**Which of the point defects in crystals that contain antimony has the wanted change in volume per atom**

There are 14 point defects in crystals that contain antimony to choose from. We want one whose change in volume per atom is 1.2 %, within 0.2 %, and we calculate one candidate at a time with revTPSS in VASP 6.6.1.

We start from values found in earlier calculations. The following table gives the distance to the site's neighbours for each candidate.

```
candidate    crystal structure                                                              defect  mean distance to neighbours (Å)
Rb3Au3Sb2                 R-3m                                          Pb-doped, cell of 32 atoms                            3.143
AlGa3InSb5                 R3m                                          Si-doped, cell of 30 atoms                            2.512
CdSb2O6                  P-31m                                          As-doped, cell of 27 atoms                            1.873
GaInSb2                    R3m                    25% Zn, −1.5% biaxial strain in the (0001) plane                            2.611
RhSbS                    P2_13                                                            12.5% Cl                            2.568
Ga5Sb2As2P                Imm2                                                              10% Pb                            2.869
Al2Ga3Sb4As               Imm2                                                              25% Se                            2.531
CsHgSb                P6_3/mmc                                          Ge-doped, cell of 24 atoms                            2.630
Ag3Sb                     Pmm2                                                            16.7% Mg                            2.999
GeSnSb2                    R3m                                                              25% Se                            2.760
InAlSb2                   P3m1  Ge-doped, −1% biaxial strain in the (0001) plane, cell of 36 atoms                            2.738
GaInSbAs                  P3m1                                          Pb-doped, cell of 32 atoms                            2.852
Al5InSb6                  C222                                          Hg-doped, cell of 24 atoms                            2.789
Ga3In3Sb4P2               C222                                          Pb-doped, cell of 24 atoms                            2.895
```

A trend from earlier results guides the choice. Among point defects in crystals that contain antimony, those whose distance to the site's neighbours is larger mostly have a change in volume per atom that is larger.

We start the search with GaInSb2 with 25% Zn and obtain -2.0 %. That is too low, so next we pick a crystal with a larger distance to the site's neighbours: Ag3Sb with 16.7% Mg, at 2.999 Å. It gives 2.1 %. A linear estimate from the last two results points to a distance to the site's neighbours of about 2.914 Å. Among the remaining crystals, Pb-doped Ga3In3Sb4P2 is closest at 2.895 Å, and it yields 1.5 %. A straight line through the last two results puts the target at a distance to the site's neighbours of about 2.843 Å. Of the crystals left, Pb-doped GaInSbAs comes nearest, with 2.852 Å. It gives 1.2 %. That is close enough to 1.2 %, and the search ends with this crystal.